### Progress on a search of crystals of four elements by minimum direct gap

The question is which of 8 crystals of four elements has a minimum direct gap of 1.34 eV, within 0.10 eV. We calculate the minimum direct gap with r2SCAN in VASP, one candidate at a time. Below are the values of formation energy for all candidates, as obtained in earlier calculations.

| candidate | structure | formation energy (eV/atom) |
|---|---|---|
| Sc2GaInS6 | P-6m2 | -1.31 |
| CaAg2SiO4 | I-42m | -1.99 |
| Sr2ZrHfO6 | P4/mmm | -3.66 |
| ScAlB2N4 | P3m1 | -0.96 |
| In3CuP2Te2 | P-4m2 | -0.36 |
| RbHf2GaO6 | P4/mmm | -2.93 |
| Zr2TiPb3O9 | Cmmm | -2.67 |
| La2LuInO6 | R3 | -3.25 |

Earlier results for crystals of four elements show that those with a higher formation energy mostly have a smaller minimum direct gap. We use this to guide the choice of candidates.

1. Our first calculation was for Zr2TiPb3O9. Its minimum direct gap is 2.97 eV.
2. The result is above the target, which points to a crystal with a higher formation energy. Next is Sc2GaInS6 (-1.31 eV/atom), giving 0.53 eV.
3. Drawing a straight line through the last two results, we expect the target at a formation energy of roughly -1.76 eV/atom. CaAg2SiO4, with -1.99 eV/atom, is the nearest remaining candidate and gives 1.40 eV.

With this value inside the tolerance, the search is complete and this crystal is the answer.